## Biaxial strain in the (001) plane and the volume per atom of Ge2Sn (C2/m)

The search described here concerns the biaxial strain in the (001) plane at which the volume per atom of Ge2Sn (C2/m) attains 27.465 Å³, allowing a deviation of 0.060 Å³. It relies on calculations with MACE-MPA-0, run in MACE. For this purpose, computations are limited to the values 0, +1, +2 and +3 %.

An initial calculation at +3 % yields 27.892 Å³. It is known that stretching a crystal usually gives it more volume. As the value at this stage is too high, the search proceeds to +2 %, which gives 27.591 Å³. Although the previous step moved toward the target, it fell short. The search continues further at +1 %, which yields 27.302 Å³. The settings +1 % and +2 % are adjacent among those available, and the target of 27.465 Å³ lies between their results, yet neither result falls within the tolerance. The closer of the two is +2 %, with 27.591 Å³. Linear interpolation between the two results places the target at about +1.6 %.